Among 11 crystals of three elements, I searched for one with an electronic permittivity of 6.4, to within 0.1, calculating candidates one by one with LDA in Quantum ESPRESSO 7.5. I list the minimum direct gap of each candidate here, as known from earlier calculations.

| candidate | minimum direct gap (eV) |
|---|---|
| Al2AsP (P-4m2) | 1.307 |
| LiICl2 (R-3m) | 1.898 |
| CsSrH3 (cubic perovskite) | 2.303 |
| LiHO (P4/nmm) | 4.232 |
| Na3ClO (Pm-3m) | 2.162 |
| SrZrO3 (cubic perovskite) | 3.557 |
| Na3PS4 (P-42_1c) | 1.960 |
| Sr2IBr3 (P-6m2) | 2.910 |
| LiBS2 (P3m1) | 1.324 |
| BaZrO3 (cubic perovskite) | 3.348 |
| LiAlO2 (R-3m) | 6.914 |

The choice is guided by earlier results for crystals of three elements, where a larger minimum direct gap has mostly come with a lower electronic permittivity.

1. Starting with Na3PS4, I obtain an electronic permittivity of 4.6.
2. The value falls short, so the next candidate is Al2AsP, with the smaller minimum direct gap of 1.307 eV. I get 8.9.
3. Going by a straight line through the last two results, the target lies near a minimum direct gap of 1.687 eV. The closest remaining candidate is LiICl2, at 1.898 eV, which gives 3.4.
4. The last two results define a straight line that reaches the target at a minimum direct gap of about 1.576 eV. Of the candidates not yet calculated, LiBS2 (1.324 eV) is closest, and its result is 6.4.

That matches the target of 6.4, so the search ends here after four runs.